**A search over crystals that contain platinum for a given density**

Which of these 9 crystals that contain platinum has a density of 8.3 g/cm³, within 0.3 g/cm³? To find out, I calculate the density for one candidate at a time with HSE06 in the unnamed code.

The table below gives the known mean atomic mass of each candidate.

```
candidate              mean atomic mass (u)
PtSi2 (Pnnm)                             84
Ti4NiPt3Ge4 (P-43m)                      94
CoPtH6 (R-3)                             33
PtRhSi (half-Heusler)                   109
Ti2NiPtGe2 (P-4m2)                       82
PdPtSi (half-Heusler)                   110
Pt3Rh (P4/mmm)                          172
NiPt2Sn (P4/mmm)                        142
Pt4SiGe (P4/mmm)                        147
```

Earlier results for crystals that contain platinum show that those with a higher mean atomic mass mostly have a higher density, so I used that to guide the choice. I started with CoPtH6, which gave 7.5 g/cm³. Too low, so the search moved to a higher mean atomic mass. The next candidate, Ti2NiPtGe2 with 82 u, gave 8.5 g/cm³. Since that is close enough to 8.3 g/cm³, this crystal is the one the search was meant to find, and the search ends after two runs.